**Which of the crystals that contain gold comes closest to the wanted density**

Candidates from a set of 11 crystals that contain gold are calculated in turn, with EAM in LAMMPS, until one has a density within 0.2 g/cm³ of 19.4 g/cm³. The candidates and their known mean atomic masses are listed here.

\begin{tabular}{lrr}
\hline
candidate & structure & mean atomic mass (u) \\
\hline
AuPd & I4/mmm & 151.69 \\
Ni2Cu3Au3 & P2/m & 112.37 \\
Au6Pt6WMo3 & I4mm & 176.50 \\
AgAu2 & P6\_3/mmc & 167.27 \\
Au3Pd2 & C2/m & 160.75 \\
AgAuPt2 & Pmm2 & 173.75 \\
Au7Pt & Fm-3m & 196.73 \\
AuPd & WC type & 151.69 \\
Au3Pd5 & I4/mmm & 140.38 \\
TiAu7Pt & Imm2 & 180.19 \\
Al12AgAu3 & Im-3m & 63.91 \\
\hline
\end{tabular}

The choice is guided by earlier results for crystals that contain gold. In these, a higher mean atomic mass mostly accompanies a higher density. The search starts with Al12AgAu3, which gives 6.3 g/cm³. The result falls short of the target. The next candidate should have a higher mean atomic mass, and Au7Pt, at 196.73 u, is chosen. It yields 19.5 g/cm³. The result matches the target of 19.4 g/cm³ within the tolerance. This crystal is the one looked for.